## Selecting among crystals that contain magnesium by volume per atom

To find which of 11 crystals that contain magnesium reaches a volume per atom of 16.284 Å³ within 0.700 Å³, the candidates are calculated one after another with CP2K at the PBE level. The table below gives the mean atomic mass of each candidate, which is known beforehand.

| candidate | structure | mean atomic mass (u) |
|---|---|---|
| Mg2CuGe | F-43m | 46.2 |
| MgAg | CsCl type | 66.1 |
| MgHgS2 | R3m | 72.3 |
| Ba2MgF6 | P-3m1 | 45.9 |
| LaYMgOs | F-43m | 110.6 |
| MgPt | P2_13 | 109.7 |
| CaMgC2O6 | R-3 | 18.4 |
| MgCdW2O6 | R3 | 60.0 |
| MgHg3Te4 | Cm | 142.1 |
| Na4MgAu | I422 | 52.2 |
| MgGe2B2 | Pnnm | 38.2 |

For crystals that contain magnesium, earlier results show that the mean atomic mass and the volume per atom mostly rise together, with a higher mean atomic mass usually coinciding with a larger volume per atom, and the search made use of this.

The first calculation, for MgAg, returns 18.840 Å³. As the result exceeds the target, the search turns to a crystal with a lower mean atomic mass, namely Na4MgAu (52.2 u), and obtains 29.209 Å³. The value for Na4MgAu departs from the target rather than approaching it, a reminder that the mean atomic mass is not the only factor involved. As the result exceeds the target, the search turns to a crystal with a lower mean atomic mass, namely CaMgC2O6 (18.4 u), and obtains 11.224 Å³. Drawing a straight line through the two most recent results places the target at a mean atomic mass of roughly 27.9 u, which leads to MgGe2B2 (38.2 u) and a result of 16.357 Å³. This crystal is therefore the one that was sought, and the search ended there.